This experiment searches 9 crystals of four elements for an elastic constant C12 of 126.0 GPa, with a tolerance of 3.0 GPa. The elastic constant C12 of each candidate is obtained separately with PBEsol in VASP 6.6.1. Values of volume per atom from earlier calculations are given for all candidates in the table below.

```
candidate           volume per atom (Å³)
Al2Ga2Sb3P (P-4m2)                 26.67
Sr2TaAlO6 (P4/mmm)                 12.01
Al3GaBiAs3 (R3m)                   24.94
Ba2MnTeO6 (Fm-3m)                  13.62
Cd5Te2SeS2 (R3m)                   29.06
Zn2BeCd3S6 (P3m1)                  21.06
ZnBeTeS (R3m)                      20.90
GaInSbP (P4mm)                     23.76
HfNb2CN2 (I4/mmm)                  11.00
```

For crystals of four elements, previous results show that the elastic constant C12 is mostly lower where the volume per atom is larger. The next candidate is chosen with this in mind.

Candidate 1: Al2Ga2Sb3P. Result: 23.4 GPa. The result falls short of the target. The next candidate therefore has a smaller volume per atom: ZnBeTeS (20.90 Å³), which gives 41.3 GPa. Too low. Moving to a smaller volume per atom, the search takes Ba2MnTeO6, whose volume per atom is 13.62 Å³, and obtains 125.9 GPa. That identifies the crystal in question, and the search stops here.